For Nb2PtIrMo4 (Pm), we look for the strain along [010] under uniaxial stress that brings the mean nearest-neighbour distance to 2.5261 Å, within 0.0007 Å. Each run uses LDA in the unnamed plane-wave code. The settings we can actually compute are -1.6, -0.8, 0, +0.8 and +1.6 %, and that is the full list.

At 0 %, our first calculation gives 2.5372 Å. Right now we are too high. Here the physics helps: stretching a crystal usually moves its atoms apart. That points us to -0.8 %, which gives 2.5315 Å. The linear estimate from the last two runs puts the target at about -1.56 %. So we go to -1.6 %, the nearest setting we have, which gives 2.5257 Å. Close enough: the result sits within the tolerance, so the search ends here.